**Locating a prescribed maximum zone-centre phonon frequency without LO shift among crystals of two elements**

Task: among 12 crystals of two elements, find one with a maximum zone-centre phonon frequency without LO shift of 1236.03 cm⁻¹ (tolerance 10.00 cm⁻¹). Method: Tersoff, in LAMMPS 22 Jul 2025, one candidate per run. Mean nearest-neighbour distance of the candidates, from earlier calculations:

| candidate | structure | mean nearest-neighbour distance (Å) |
|---|---|---|
| GaAs | wurtzite | 2.4477 |
| SiGe3 | R-3m | 2.4167 |
| ZnO | wurtzite | 1.9711 |
| Si11Ge | Cm | 2.3545 |
| SiGe9 | R3m | 2.4327 |
| Si13Ge | Cm | 2.3543 |
| SiGe3 | P3m1 | 2.4122 |
| Si5Ge9 | R3m | 2.4021 |
| Si2Ge | P3m1 | 2.3745 |
| SiO2 | Imma | 1.6382 |
| SiGe | R-3m | 2.3758 |
| Si5Ge3 | P3m1 | 2.3802 |

Trend for crystals of two elements from earlier results: larger mean nearest-neighbour distance, mostly lower maximum zone-centre phonon frequency without LO shift. The candidates are chosen accordingly.

Starting with Si5Ge3, the maximum zone-centre phonon frequency without LO shift comes out as 510.93 cm⁻¹. Too low, so a crystal with a smaller mean nearest-neighbour distance is next: SiO2, with mean nearest-neighbour distance 1.6382 Å. It gives 1239.94 cm⁻¹. The result matches the target 1236.03 cm⁻¹, so this is the crystal looked for. The search stops after two runs.